One candidate at a time, calculations with SCAN in VASP 6.6.1 determine the minimum direct gap until one of 9 crystals that contain nitrogen gives 4.183 eV within 0.090 eV. The calculations use crystal structures relaxed beforehand with another method, LDA. The following table lists the mean atomic mass of each candidate, which is already known.

```
candidate   structure  mean atomic mass (u)
TaNO           P2_1/c                  70.3
Si2Ge3SnN8         Pm                  36.1
Al3InN4         Pm-3m                  31.5
AlGaInN3         P2_1                  42.3
SrZrN2           R-3m                  51.7
GeSn5N8            Pm                  55.6
Sc2AlGa2N5        R3m                  32.6
SiGeSnN4       P2_1/m                  39.4
Sn3N4          P6_3/m                  58.9
```

The search relies on a trend from earlier results for crystals that contain nitrogen: where the mean atomic mass is higher, the minimum direct gap is mostly smaller.

A calculation for TaNO, the first candidate, gives a minimum direct gap of 2.487 eV. That is too low, so the next candidate has a lower mean atomic mass: SrZrN2, with a mean atomic mass of 51.7 u. It gives 1.002 eV. The result for SrZrN2 moves away from the target, against the rule of thumb, so the mean atomic mass does not settle the matter alone. Since the value lies below the target, the search picks Al3InN4, whose mean atomic mass of 31.5 u is lower. It gives 4.159 eV. This crystal meets the target of 4.183 eV, so no further candidate follows.